Using VASP 6.6.1 at the PBEsol level, we calculate the elastic constant C12 of 15 crystals that contain silicon one at a time until a value of 160 GPa, within 6 GPa, is found. The candidates are listed below together with their formation energy, as obtained in earlier calculations.

<table>
<tr><th>candidate</th><th>structure</th><th>formation energy (eV/atom)</th></tr>
<tr><td>Si7Ge</td><td>P3m1</td><td>0.0148</td></tr>
<tr><td>SrSiO3</td><td>cubic perovskite</td><td>-2.9151</td></tr>
<tr><td>YTaSi2O8</td><td>I-4</td><td>-3.0391</td></tr>
<tr><td>Si7C</td><td>P-43m</td><td>0.1671</td></tr>
<tr><td>SiSn3C4</td><td>P-43m</td><td>0.5563</td></tr>
<tr><td>ZnSiAs2</td><td>I-42d</td><td>-0.1681</td></tr>
<tr><td>SiSn</td><td>P-6m2</td><td>0.1323</td></tr>
<tr><td>Co3IrSi4</td><td>R3</td><td>-0.6962</td></tr>
<tr><td>ZrSi4C5</td><td>I-4</td><td>-0.1128</td></tr>
<tr><td>ZrPd2Si2</td><td>I4/mmm</td><td>-0.8698</td></tr>
<tr><td>VSiGe</td><td>P4/nmm</td><td>-0.3606</td></tr>
<tr><td>NiRu2Si6</td><td>I4/mmm</td><td>-0.3888</td></tr>
<tr><td>SiGe2Sn3</td><td>P3m1</td><td>0.1203</td></tr>
<tr><td>TiNb2Si2</td><td>P4/mbm</td><td>-0.8306</td></tr>
<tr><td>Si5SnN8</td><td>F-43m</td><td>-0.9066</td></tr>
</table>

Previous results for crystals that contain silicon reveal an inverse correlation: those with a higher formation energy mostly exhibit a lower elastic constant C12. This informs the order of evaluation.

1. The first candidate, Si7Ge, gives an elastic constant C12 of 53 GPa.
2. With the value too low, a lower formation energy is sought, and SrSiO3 (-2.9151 eV/atom) is selected. It returns 157 GPa.

This crystal therefore meets the criterion of 160 GPa, and the search concludes after two runs.